**The biaxial strain in the (001) plane that gives CoGe (P2_13) a chosen mean nearest-neighbour distance**

At what biaxial strain in the (001) plane does the mean nearest-neighbour distance of CoGe (P2_13) come to 2.316 Å, within a tolerance of 0.002 Å? Calculations with r2SCAN in VASP 6.6.1 are used to find out. For this question the available runs cover -3.6, -2.4, -1.2 and 0 % only.

The search begins at -2.4 %, where the result is 2.336 Å.

The value so far is too high, and since stretching a crystal usually moves its atoms apart, the next setting to try is -3.6 %, which gives 2.316 Å. The value is close enough to the target of 2.316 Å, which ends the search after two runs.